Calculations with MEAM in LAMMPS were used to find the strain along [001] under uniaxial stress at which MnNi (CsCl type) has a mean nearest-neighbour distance of 2.4778 Å, within 0.0004 Å. The answer has to be looked for among -2, -1, 0, +1 and +2 %, since runs are possible at these settings only.

A value of 2.4756 Å was obtained from the first run, at 0 %. Too low a value was obtained, and one run does not show which way to go. A second run at +2 % gave 2.4706 Å.

The last two runs, joined by a straight line, reach the target at about −0.9 %. The run at −1 %, the nearest available setting, gave 2.4777 Å. This lies within the tolerance, and the search was stopped after three runs.